At which biaxial strain in the (0001) plane does the strain normal to the plane of Zn2NCl (R3m) reach -1.1 %, within 0.1 %? Calculations with PBE+D3(BJ) in VASP 6.6.1 answer this. We can compute the crystal only at -2, -1, +1 and +2 %.

A first calculation at +1 % yields -0.6 %. So far the result is too high, and physics points the way: a crystal that is stretched in a plane usually gets thinner across it. The search therefore tries +2 % and obtains -1.1 %. This one is within the tolerance, and the search finishes.